The aim is to find the biaxial strain in the (001) plane at which Si2GeSn (Pmm2) has a volume per atom of 24.682 Å³, within 0.040 Å³. Each run is a PBE calculation in VASP. No settings other than -2.4, -1.6, -0.8 and 0 % can be run.

Run 1, at -0.8 %: 24.453 Å³.

The result so far is too low, and stretching a crystal usually gives it more volume. This points to 0 %. Result: 24.697 Å³.

That meets the target of 24.682 Å³. Search complete.